Among 12 crystals of space group Cm, I look for one with a formation energy of -3.30 eV/atom, allowing 0.08 eV/atom either way. Each candidate is calculated separately with PBEsol in CP2K. For each candidate, the mean nearest-neighbour distance is known from earlier calculations and is given here.

```
candidate,mean nearest-neighbour distance (Å)
Si5Ge2Sn2C,2.25
GePb6C,2.60
Pt2Sn2SeS7,2.43
NiPt3Si4,2.36
ZrHfTi2O8,1.95
Ta3WC2N2,2.20
TaSi4Ge4C,2.21
Si5GeSn2C2,2.10
Al2In4SbAs5,2.56
Si2Pb5C3,2.24
Ba2CuAgO3,2.07
Al2AsN,2.09
```

Earlier results for crystals of space group Cm show that those with a larger mean nearest-neighbour distance mostly have a higher formation energy. I use this to guide my choice.

I begin the search with NiPt3Si4 and obtain a formation energy of -0.70 eV/atom. To bring the value down, I go to a crystal with a smaller mean nearest-neighbour distance: Ba2CuAgO3 (2.07 Å). It gives -1.57 eV/atom. Too high, so the next candidate should have a smaller mean nearest-neighbour distance. I pick ZrHfTi2O8, with 1.95 Å, which gives -3.34 eV/atom. That matches the target of -3.30 eV/atom, and I stop after three runs.